## Setting share of Ge replaced by Si for a target Poisson's ratio in GeO2 (rutile)

The question is at which share of Ge replaced by Si the Poisson's ratio of GeO2 (rutile) reaches 0.219, within 0.003. Calculations with PET-OMAD-S in UPET answer it. Runs are available only at the following settings: 0, 25, 50, 75 and 100 %.

The first run, at 0 %, gives 0.262. The opening run used the extreme setting at one end. Its value lay above the target. The remaining candidates all lie on one side of it. Of these, 25 % comes next. It yields 0.252. The last step fell short. Going on to 50 % gives 0.240. A straight line through the last two runs reaches the target at about 94 %. The nearest available setting is 100 %. It gives 0.208. The last two runs define a straight line. It meets the target at about 83 %. At 75 %, the nearest setting, the value is 0.219. The result matches the target of 0.219 within the tolerance. The search stops after five runs.